We look for a crystal with a formation energy of -1.81 eV/atom, give or take 0.10 eV/atom, among 12 crystals that contain hafnium. Each candidate is calculated in turn with PW91 in VASP 6.6.1.

We start from the known mean atomic mass of each candidate, listed here.

```
candidate,mean atomic mass (u)
HfO2 (Pca2_1),70.2
HfTiO4 (P2_12_12),48.4
HfTiO4 (P4/nbm),48.4
ZrHfN2 (P-6m2),74.4
HfC (rock salt),95.3
BaCaHf2O6 (P4/mmm),63.0
HfO2 (fluorite),70.2
HfRuN2 (P-6m2),76.9
Hf3Sn (Fm-3m),163.5
HfSiSe4 (P-4m2),87.1
Zr2HfTaN4 (P-6m2),74.7
HfN (rock salt),96.2
```

Among crystals that contain hafnium, a higher mean atomic mass mostly goes with a higher formation energy, according to earlier results. This guided which candidate to try next.

1. Our first candidate, BaCaHf2O6, gives a formation energy of -3.42 eV/atom.
2. Too low, so we move to a higher mean atomic mass. The candidate HfC has 95.3 u and gives -1.03 eV/atom.
3. The next candidate is chosen with a straight line through the last two results, which meets the target at a mean atomic mass of about 84.8 u. This is closest to HfSiSe4 (87.1 u), which gives -0.49 eV/atom.
4. Here the result for HfSiSe4 went against the trend in mean atomic mass, moving away from the target. We take this into account and continue. To bring the value down, we take HfO2 (Pca2_1), which has a lower mean atomic mass (70.2 u). This gives -3.64 eV/atom.
5. A linear estimate from the last two results gives a mean atomic mass of about 80.0 u. The closest remaining candidate is HfRuN2, at 76.9 u. It gives -0.23 eV/atom.
6. Since the value is too high, the next choice is ZrHfN2, with a lower mean atomic mass of 74.4 u. Its result is -1.76 eV/atom.

ZrHfN2 gives -1.76 eV/atom and meets the target after six runs.